# Matching a wanted formation energy within crystals that contain sodium

Which of 15 crystals that contain sodium has a formation energy of −1.10 eV/atom, within 0.10 eV/atom? Candidates are calculated one at a time, using PBEsol in VASP.

The volume per atom of every candidate is known from earlier calculations. It is listed below.

| candidate | volume per atom (Å³) |
|---|---|
| NaInF4 (R-3m) | 12.8 |
| Na2AlInCl6 (P4/mmm) | 27.8 |
| NaMgCuTe2 (P-4m2) | 27.2 |
| Na2S (antifluorite) | 22.9 |
| NaLiSe2 (P6_3/mmc) | 21.6 |
| Na4Zn4SiSe2C (I4mm) | 19.3 |
| KNaHCl (I-4m2) | 23.4 |
| Na3LiNb4O12 (R3) | 11.7 |
| Na2CdSiS4 (I-42m) | 23.9 |
| NaLi2Ga2 (I4/mmm) | 20.7 |
| Na3TaNb2O9 (Cm) | 12.3 |
| NaLa3Au2O6 (C2/m) | 19.1 |
| RbNaBeF4 (P6_3) | 16.3 |
| Na2Mg2CS (Pmm2) | 20.6 |
| NaPF6 (Fm-3m) | 14.9 |

For crystals that contain sodium, volume per atom and formation energy tend to rise together. Earlier results show a larger volume per atom mostly paired with a higher formation energy. This steers the choice.

The opening candidate, RbNaBeF4, yields −3.02 eV/atom. The result falls short of the target. So the search moves to a larger volume per atom, picking Na2CdSiS4 (23.9 Å³). The result is −0.88 eV/atom. The linear estimate calls for a volume per atom near 23.1 Å³. The closest remaining candidate is Na2S, with 22.9 Å³. The result is −1.07 eV/atom. This is the crystal that was looked for. The search took three runs.